## Locating the pressure that yields a desired maximum zone-centre phonon frequency without LO shift for Ga2Au (antifluorite)

We determine the pressure at which Ga2Au (antifluorite) attains a maximum zone-centre phonon frequency without LO shift of 168.97 cm⁻¹ to within 2.00 cm⁻¹, using WC in GPAW. No setting other than 0, 2.5, 5 and 10 GPa can be sampled.

Starting from 0 GPa, the calculation gives 151.38 cm⁻¹. The first run used a setting at one end of the available range and gave a value below the target, so only settings on one side remain. The next run, at 5 GPa, gives 169.66 cm⁻¹. The search is complete after two runs, since this value matches the target within the tolerance.